## Finding the biaxial strain in the (100) plane that gives NbAlO4 (P2_12_12) the in-plane stress I want

The question is at which biaxial strain in the (100) plane the in-plane stress of NbAlO4 (P2_12_12) reaches −1.502 GPa, within 0.300 GPa, and PBEsol calculations in Quantum ESPRESSO are used to find it. Keep in mind that the available settings are limited to -1, -0.5, +0.5 and +1 %.

At +0.5 %, the first result is 1.690 GPa.

At this point the result is too high. We know that more stretching needs more tensile stress, so the search moves to −0.5 %, and that run gives −1.697 GPa.

That falls within the tolerance, so no further runs are needed.

Between the runs, an interpolation puts the exact value of −1.502 GPa at roughly −0.442 %.